Using PBEsol in the unnamed code, I searched for the biaxial strain in the (100) plane at which the maximum zone-centre phonon frequency without LO shift of VSi2 (Fddd) equals 493.7 cm⁻¹, within a tolerance of 1.0 cm⁻¹. As it stands, we can compute results at -1.5, -1, -0.5 and 0 % and at no other settings.

A first run at 0 % gave a value of 478.8 cm⁻¹.

−1 % was tried next, because the first run, made at the end of the range of settings, gave a value that was too low and left candidates on one side only. It gave 493.7 cm⁻¹. With this result the target is met within the tolerance, after two runs.